To find the biaxial strain in the (0001) plane that brings the band gap of Na3ICl2 (P-3m1) to 5.171 eV (within 0.008 eV), I ran a series of G0W0@LDA calculations in ABINIT. All geometries had been relaxed with PBE before I ran these calculations. For this I'm restricted to runs at 0, +0.8, +1.6 and +2.4 %.

My first run was at 0 %, which gives 5.006 eV. A run at one limit of the range gave a value that is too low. The search can only move inward from there. Next comes +0.8 %, with a result of 5.069 eV. From a linear estimate on the last two runs, the target should be at about +2.10 %. I went with +2.4 %, the nearest option, and it gives 5.166 eV. That falls inside the tolerance, and the search took three runs in total.

For reference, this is the full list of runs, in the order they were done.

| strain (%) | band gap (eV) |
|---|---|
| 0 | 5.006 |
| 0.8 | 5.069 |
| 2.4 | 5.166 |